**Finding the pressure that gives MgF2 (rutile) a chosen minimum direct gap**

For MgF2 (rutile), the aim is a minimum direct gap of 7.599 eV, within 0.030 eV. The pressure is varied, and each setting is calculated with revPBE in GPAW. The crystal structures were relaxed beforehand with r2SCAN. Runs can be carried out at 0, 2.5, 5, 7.5 and 10 GPa, and at no other setting.

At 0 GPa, the first calculation gives 7.297 eV. The first run used an extreme setting, and its value was too low. Only settings on one side therefore remain. The next run uses 2.5 GPa. It gives 7.443 eV. The last two runs define a straight line that meets the target at roughly 5.2 GPa. The setting 5 GPa lies closest to this. It gives 7.581 eV. With this value the target is reached within the tolerance. The search is complete.

The complete sequence of runs is given in the table that follows.

\begin{tabular}{lr}
\hline
pressure (GPa) & minimum direct gap (eV) \\
\hline
0 & 7.297 \\
2.5 & 7.443 \\
5 & 7.581 \\
\hline
\end{tabular}